The aim is to identify, among 14 crystals that contain nitrogen, a crystal whose effective electron mass is 0.277 mₑ within 0.010 mₑ. Calculations with r2SCAN+rVV10 in VASP are performed on one candidate at a time. The atomic positions and cell shapes were taken from earlier relaxations carried out with r2SCAN.

Earlier calculations provide the minimum direct gap of each candidate, as listed in the following table.

| candidate | structure | minimum direct gap (eV) |
|---|---|---|
| Al2GaIn2N5 | I-4m2 | 1.3 |
| YSc2AlN4 | Cm | 1.7 |
| Ga3SbN4 | Cm | 1.4 |
| Al5BN6 | P3m1 | 4.7 |
| ScInN2 | P3m1 | 1.1 |
| Si2GeN4 | Imma | 2.4 |
| AlB4N5 | R3m | 4.6 |
| Al3Ga5N8 | P3m1 | 3.0 |
| Al2InN3 | Cmc2_1 | 1.9 |
| Al3In5N8 | P3m1 | 0.9 |
| Zr2As3S12N | Pm | 1.4 |
| ScAlGa2N4 | Pm | 3.2 |
| GaB4N5 | R3m | 3.4 |
| ZnSiN2 | Pna2_1 | 4.2 |

The choice of candidates rests on earlier findings for crystals that contain nitrogen, according to which their minimum direct gaps and effective electron masses mostly increase together.

The first calculation concerns AlB4N5 and yields an effective electron mass of 0.481 mₑ. Since the value exceeds the target, the search turns to a crystal with a smaller minimum direct gap, namely Al3Ga5N8 (3.0 eV). The result is 0.230 mₑ. A straight line through the last two results places the target at a minimum direct gap of about 3.3 eV. Among the remaining candidates, ScAlGa2N4 comes nearest, with 3.2 eV, and gives 0.282 mₑ. Accordingly, this is the crystal sought, and no further candidates need to be examined.